For TiS (NiAs type), we look for the biaxial strain in the (10-10) plane giving a maximum zone-centre phonon frequency without LO shift of 370.7 cm⁻¹, accepting results within 1.0 cm⁻¹. The calculations use r2SCAN in the unnamed plane-wave code. The workflow supports runs at the following settings only: -2.4, -1.6, -0.8 and 0 %.

A first calculation at 0 % returns 346.4 cm⁻¹.
With the first run at the limit of the range giving too low a value, the remaining settings all lie on one side of it. Of these, -1.6 % is taken next. The result is 362.9 cm⁻¹.
A linear estimate from the last two results puts the target at roughly -2.36 %, so the next run is at -2.4 %. It gives 370.9 cm⁻¹.
As this falls within the tolerance, the search is complete after three runs.